**Which of the arsenic-doped crystals that contain carbon reaches the wanted substitution energy**

Which of 9 arsenic-doped crystals that contain carbon reaches a substitution energy of 1.0 eV, within 0.1 eV? To answer this, the substitution energy is computed with MACE-MPA-0 in MACE for one candidate at a time.

For each candidate, the distance to the site's neighbours is known from previous calculations. The values are as follows.

| candidate | crystal structure | defect | mean distance to neighbours (Å) |
|---|---|---|---|
| NbWSiC | Pmm2 | As-doped, cell of 32 atoms | 2.781 |
| Si5Ge2C | I-4 | As-doped, cell of 32 atoms | 2.448 |
| Ti3GeC2 | P6_3/mmc | As-doped, cell of 48 atoms | 2.923 |
| SnGeSiC | R3m | As-doped, cell of 28 atoms | 2.179 |
| Si6GeC5 | Cm | As-doped, cell of 48 atoms | 2.292 |
| Ta2Si3C5 | R3m | As-doped, cell of 30 atoms | 2.354 |
| MoSiC | I4mm | As-doped, cell of 27 atoms | 2.529 |
| Ge3C | R3m | As-doped, cell of 48 atoms | 2.261 |
| Sc4C3 | I-43d | As-doped, cell of 28 atoms | 2.531 |

In earlier results for arsenic-doped crystals that contain carbon, crystals whose distance to the site's neighbours is larger mostly have a substitution energy that is lower, which serves as a guide for the selection.

The first candidate is As-doped Si6GeC5, whose substitution energy comes out as −0.9 eV. Since the result lies below the target, a crystal with a smaller distance to the site's neighbours is taken next: As-doped SnGeSiC, at 2.179 Å, which gives 1.0 eV. This crystal satisfies the target within the tolerance, which ends the search after two runs.